The task is to find, among 10 crystals of space group P31m, one whose band gap is 1.353 eV within 0.070 eV. The band gap comes from r2SCAN+D3(BJ) calculations in the unnamed code, run for one candidate at a time. Here is the volume per atom of each candidate, taken from earlier calculations:

```
candidate      volume per atom (Å³)
Zn6As3BrCl2                  23.933
Zn6Bi3BrCl2                  28.778
Al3Ga2InP6                   20.954
Zn6Sb3BrCl2                  27.315
In6AsN5                      17.072
Zn3Hg3Te2Se3S                26.762
Al3Ga2InN6                   11.409
Al3In3SbAs3P2                25.276
Al3Ga2InAs6                  23.335
Zn3Hg3TeSe3S2                25.195
```

Earlier results for crystals of space group P31m show that those with a larger volume per atom mostly have a smaller band gap. That guides the choice of the next candidate.

The search begins with Zn6Sb3BrCl2, which gives 0.000 eV.

The result is below the target, so I moved to a crystal with a smaller volume per atom, namely Al3Ga2InP6 at 20.954 Å³. It gives 1.860 eV.

The straight line through the two most recent results crosses the target at a volume per atom of about 22.688 Å³. Al3Ga2InAs6, at 23.335 Å³, is the closest candidate left and gives 1.347 eV.

With this result inside the tolerance, the search is complete after three runs.